This section determines the pressure at which ZrHf2TiO8 (Pmm2) attains a mean nearest-neighbour distance of 2.028 Å, within 0.001 Å, using PBE calculations carried out in VASP 6.6.1. Calculations are available at 0, 5, 10 and 15 GPa and at no other settings.

At 15 GPa, the starting point, the result is 2.020 Å. The value so far is too low. Since pressure usually brings the atoms closer together, the next setting is 5 GPa, which gives 2.025 Å.

A linear estimate from the last two results puts the target near -1.0 GPa. The closest setting that can be used is 0 GPa, where the result is 2.028 Å. This meets the target: at 0 GPa, the value is 2.028 Å, after three runs in total.

The complete sequence of runs, as carried out, is summarised in the following table.

\begin{tabular}{lr}
\hline
pressure (GPa) & mean nearest-neighbour distance (Å) \\
\hline
15 & 2.020 \\
5 & 2.025 \\
0 & 2.028 \\
\hline
\end{tabular}